Search for the biaxial strain in the (10-10) plane that sets the band gap of SiGe (P-6m2)

For SiGe (P-6m2), the biaxial strain in the (10-10) plane is sought at which the band gap equals 0.77 eV to within 0.01 eV. Each run uses MS2 in GPAW. The available settings are limited to -1.5, -1, -0.5 and 0 %.

The first run, at −1.5 %, gives 0.51 eV. Settings on only one side remain after the first run, at an extreme setting, returned a value that is too low. Running −1 % next gives 0.61 eV.

A linear estimate from the last two runs places the target near −0.20 %. The closest setting that can be run is 0 %, and it gives 0.77 eV. The result lies within the tolerance, so the search stops here.